At which strain along [0001] under uniaxial stress does the minimum direct gap of K2SeO (P6_3mc) come to 0.928 eV, to within 0.004 eV? Calculations with PBEsol in ABINIT are used to answer this. All structures used here were previously relaxed with LDA. Calculations are available only at the following settings: -1.6, -0.8, 0, +0.8 and +1.6 %.

The initial setting is +0.8 %, and the corresponding result is 0.861 eV.

This is below the target. Since a single run does not show which direction to take, a second run is made at 0 %. It gives 0.883 eV.

A straight line through the last two runs reaches the target at about -1.64 %. The nearest available setting is -1.6 %, which gives 0.926 eV.

The result is within the tolerance, so no further run is needed. In total, three runs were made.